For CuIrMo2 (Pmm2), the pressure is to be found at which the density comes to 13.41 g/cm³ ± 0.02 g/cm³. Each setting is calculated with PBEsol in Quantum ESPRESSO 7.5. Calculations are available only at the following settings: 0, 2, 4, 6 and 8 GPa.

Run 1 is made at 0 GPa. It gives 13.31 g/cm³. The value so far is too low. Since pressure raises the density, the next run moves to 2 GPa, which gives 13.41 g/cm³. The result lies close enough to the target of 13.41 g/cm³, and the search stops after two runs.